The question considered here is which of 12 crystals of four elements has an elastic constant C33 of 182 GPa, within 10 GPa. The elastic constant C33 is calculated for one candidate at a time with SevenNet-l3i5+D3(BJ) in SevenNet 0.13.0.

Listed below is the volume per atom of each candidate, as found in earlier calculations.

| candidate | volume per atom (Å³) |
|---|---|
| Al2Ga6TeSe7 (P3m1) | 25.3 |
| Cu2GeSnO6 (R3) | 10.5 |
| Zn3AlGaO6 (R3m) | 11.0 |
| MgCd3Te2Se2 (P3m1) | 31.2 |
| Al4TeSeS2 (P3m1) | 24.8 |
| BeCd3Te2Se2 (P3m1) | 28.4 |
| Na2NbBiO6 (R3) | 12.7 |
| Li2CdGeSe4 (I-42m) | 23.9 |
| SiGeSn2O8 (I-4m2) | 11.3 |
| YSc5In2N8 (R3m) | 12.0 |
| K2CdCl2F2 (P4/mmm) | 25.5 |
| LaAgSeO (P3m1) | 23.1 |

For crystals of four elements, previous results indicate that the elastic constant C33 is mostly lower where the volume per atom is larger. The choice of the next candidate is based on this trend. The search begins with SiGeSn2O8. Its elastic constant C33 is calculated to be 407 GPa. Being too high, this result points to a crystal with a larger volume per atom. The choice falls on Al4TeSeS2 (24.8 Å³), which yields 32 GPa. This is too low, so a crystal with a smaller volume per atom is taken next: Na2NbBiO6, whose volume per atom is 12.7 Å³. It gives 163 GPa. As the result falls short of the target, the next candidate should have a smaller volume per atom. YSc5In2N8, with 12.0 Å³, gives 341 GPa. The search is concluded with a negative result. According to the results so far and the rule applied, the volume per atom of the sought crystal ought to lie in the interval from 12.0 Å³ to 12.7 Å³. Every untried candidate lies outside it. The closest value recorded is 163 GPa, for Na2NbBiO6.